Search among crystals that contain bismuth for a given formation energy

One candidate at a time, rev-vdW-DF2 calculations in VASP give the formation energy of 9 crystals that contain bismuth, until one reaches 0.239 eV/atom within 0.020 eV/atom. Each candidate's mean atomic mass is already available, as listed below.

| candidate | structure | mean atomic mass (u) |
|---|---|---|
| ScBiSb2Te6 | R3m | 126.31 |
| Bi2Sb6SeS11 | Pm | 79.01 |
| BiSbTeSe2 | P2/m | 123.26 |
| SnBi2Sb2Te7 | P3m1 | 139.45 |
| AgBiSCl2 | Cmcm | 83.96 |
| Ge2BiSb3Se8 | R3m | 96.52 |
| WMoBi2Br2 | P-6m2 | 142.93 |
| InCuBi | I4mm | 129.12 |
| AgBiPCl | R3m | 95.82 |

Among crystals that contain bismuth, a higher mean atomic mass has mostly gone with a higher formation energy in earlier results. The search uses this as a guide. We start with Bi2Sb6SeS11, which gives -0.376 eV/atom. To raise the result, InCuBi is chosen for its higher mean atomic mass of 129.12 u. It gives 0.164 eV/atom. Linear estimation from the last two results suggests a mean atomic mass near 136.08 u. Among the remaining crystals, SnBi2Sb2Te7 with 139.45 u is closest and gives -0.201 eV/atom. Against the rule of thumb, SnBi2Sb2Te7 moved the result away from the target. The mean atomic mass is not all that counts, and the search goes on. Since the value falls short of the target, WMoBi2Br2 follows, with a higher mean atomic mass (142.93 u) and a result of 0.248 eV/atom. The result meets the target of 0.239 eV/atom within tolerance, and the search ends with this crystal after four runs.